At which biaxial strain in the (110) plane does the volume per atom of SnO2 (rutile) come to 11.88 Å³, to within 0.05 Å³? This is answered here by PBEsol calculations using GPAW 26.7.0. No settings other than -2.4, -1.2, 0, +1.2 and +2.4 % are available for runs.

The first run, at 0 %, gives 12.12 Å³.

The current value being too high, the next setting is taken on the side indicated by the fact that stretching a crystal usually gives it more volume. At -1.2 %, 11.88 Å³ is found.

Accordingly, -1.2 % is the setting sought, with a value of 11.88 Å³.